**Formation energy of crystals of space group I4/mcm that contain tellurium: selection of a candidate**

The formation energy of 10 crystals of space group I4/mcm that contain tellurium is calculated one candidate after another with PET-OMAD-S in UPET 0.3.1, until one is within 0.0300 eV/atom of 0.1344 eV/atom. The table below lists the volume per atom of each candidate, taken from earlier calculations.

```
candidate  volume per atom (Å³)
AlInTe2                   28.90
ZnGeTe2                   24.20
GaInTe2                   28.44
ZnPbTe2                   27.22
KInTe2                    33.27
InTe                      30.57
ZnSnTe2                   25.65
K4PbTe3                   35.42
ZnCdTe2                   24.73
KAlTe2                    31.06
```

Earlier results for crystals of space group I4/mcm that contain tellurium show that those with a larger volume per atom mostly have a lower formation energy. This was used to guide the choice.

Starting with KInTe2, the calculated formation energy is -0.6772 eV/atom. The value is under the target. Next is ZnGeTe2, whose volume per atom is smaller, at 24.20 Å³. The result is 0.1194 eV/atom. The search ends here, as this crystal fits the target. In total, two runs were made.